# Finding the strain along [0001] under uniaxial stress that gives HfNbSi2C4 (P3m1) the uniaxial stress we want

For HfNbSi2C4 (P3m1), we look for the strain along [0001] under uniaxial stress that brings the uniaxial stress to -2.64 GPa, within 0.30 GPa. Each run uses PBEsol in VASP. The settings we can actually compute are -1.5, -0.75, +0.75 and +1.5 %, and that is the full list.

We start at -0.75 % and get -1.70 GPa.

Right now we are too high. Here the physics helps: more stretching needs more tensile stress. That points us to -1.5 %, which gives -3.30 GPa. Between -1.5 % and -0.75 % there is no other setting, and the target of -2.64 GPa lies between their results. Neither is within the tolerance, so we report the closer one, -1.5 %, with -3.30 GPa. Linear interpolation puts the target at about -1.19 %.